Finding the pressure that gives AlH3 (R-3c) the mean nearest-neighbour distance we want

We want the pressure at which the mean nearest-neighbour distance of AlH3 (R-3c) reaches 1.6793 Å, within 0.0030 Å, and we find it with PBEsol calculations in ABINIT. Here the calculations cover 0, 5, 10, 15 and 20 GPa and no other settings.

Running first at 0 GPa, we get 1.7269 Å. Right now we are too high. Here the physics helps: pressure usually brings the atoms closer together. That points us to 5 GPa, which gives 1.7073 Å. We take a linear estimate through the last two runs: about 12.1 GPa. The nearest available setting, 10 GPa, gives 1.6916 Å. Fitting a straight line to the last two results, we land at roughly 13.9 GPa. The closest setting is 15 GPa, and there we get 1.6781 Å. This one lands close enough to 1.6793 Å, inside the tolerance, and the search ends.

The table below lists every run from above, in the order we ran them.

```
pressure (GPa),mean nearest-neighbour distance (Å)
0,1.7269
5,1.7073
10,1.6916
15,1.6781
```